Search for the biaxial strain in the (10-10) plane that gives AlGaCu2O4 (P-3m1) a target density

For AlGaCu2O4 (P-3m1), the biaxial strain in the (10-10) plane is varied until the density equals 5.244 g/cm³ within 0.010 g/cm³. All runs use MACE-MPA-0 in MACE. No settings other than 0, +1.2, +2.4 and +3.6 % are available for runs.

First, 0 % is tried, giving 5.500 g/cm³. So far the result is too high. It is known that stretching a crystal usually lowers its density. The next setting was therefore +1.2 %, which gave 5.414 g/cm³. The last two runs, joined by a straight line, point to about +3.6 %. At +3.6 %, the nearest available, 5.243 g/cm³ is obtained. With this, the target of 5.244 g/cm³ is matched within the tolerance. The search ends here.